The question is which of 12 crystals of space group P4mm has a longitudinal speed of sound of 7.732 km/s, within 0.200 km/s. I calculate the longitudinal speed of sound for one candidate at a time with PET-MAD-S 1.6 in UPET. Earlier calculations give the following volume per atom for the candidates.

```
candidate    volume per atom (Å³)
Na2Ag2TeSe                   23.8
Pb2BrClF2                    21.6
Ti3Nb2Al11                   15.8
Zr2Ge2PI                     21.6
TiTaAlRu                     15.7
WMoSi2Ge2                    14.1
TiWGe2                       15.5
CsSrBrCl2                    38.9
Ba2Zr2N3F3                   16.7
Nb2Mo2Si7Ge                  14.1
TiNbPtRu                     15.6
Zr2Ge2PCl                    18.4
```

In earlier results for crystals of space group P4mm, the ones with a larger volume per atom have mostly shown a lower longitudinal speed of sound. This guides which candidate I try next.

Run 1: Pb2BrClF2, with a longitudinal speed of sound of 3.094 km/s. With the result below the target, I go to a smaller volume per atom and calculate Nb2Mo2Si7Ge (14.1 Å³). It gives 7.761 km/s. The result is close enough to 7.732 km/s, so this crystal is my answer.